**Which pressure gives NbPb2BiO6 (P4/mmm) the lattice parameter a we want**

I ran r2SCAN in VASP to find the pressure at which NbPb2BiO6 (P4/mmm) reaches a lattice parameter a of 4.201 Å. The tolerance was 0.003 Å. The runs are limited to 0, 2, 4 and 6 GPa.

The first run, at 0 GPa, gives 4.243 Å. The current value is too high. The relevant fact here is that pressure usually shortens the lattice parameters. Following it, the next setting is 2 GPa. That run gives 4.221 Å. A linear estimate through the last two runs points to about 3.8 GPa. 4 GPa is the nearest setting available, and it gives 4.201 Å. That is close enough to the target of 4.201 Å, and I stopped there.